The task is to find, among 12 crystals that contain beryllium, a crystal whose mean nearest-neighbour distance lies within 0.03 Å of 1.80 Å. Candidates are calculated one after the other with PET-MAD-S 1.6 in UPET 0.3.1.

The mean atomic mass of each candidate is already known and is listed below.

| candidate | mean atomic mass (u) |
|---|---|
| LiBe2Ge2 (P4/nmm) | 34.0 |
| BeCdGe2As4 (I-4) | 70.8 |
| BeSiN2 (Pca2_1) | 16.3 |
| BeAgAs (P6_3/mmc) | 63.9 |
| Zn3Be2Te4Se (Imm2) | 80.4 |
| Be5HgTe6 (Cm) | 84.3 |
| BeO (rock salt) | 12.5 |
| BeHgS2 (P4/mmm) | 68.4 |
| ZrBeB (P-6m2) | 37.0 |
| Be2TeSe (P-4m2) | 56.1 |
| MgBeCd2Te4 (P3m1) | 96.1 |
| Be4SnSe4S (Imm2) | 50.3 |

Earlier results for crystals that contain beryllium show that those with a higher mean atomic mass mostly have a larger mean nearest-neighbour distance. This guides the choice of the next candidate. LiBe2Ge2 is calculated first. Its mean nearest-neighbour distance is 2.39 Å. The result is too high. Turning to a lower mean atomic mass, the next candidate is BeO (12.5 u), which gives 1.81 Å. The search ends here, as this crystal is the one that was looked for.